Zn3CdSeS3 (R3m): finding the biaxial strain in the (0001) plane that gives the wanted minimum direct gap

We look for the biaxial strain in the (0001) plane at which the minimum direct gap of Zn3CdSeS3 (R3m) reaches 1.42 eV, within 0.02 eV, and answer this with PBEsol calculations in VASP 6.6.1. At present the workflow accepts just the settings 0, +1, +2 and +3 %.

At +1 %, the first calculation yields 1.32 eV.

Too low so far. To learn which way to go, we add a run at 0 %, which gives 1.43 eV.

The value is close enough to 1.42 eV, so no further runs follow.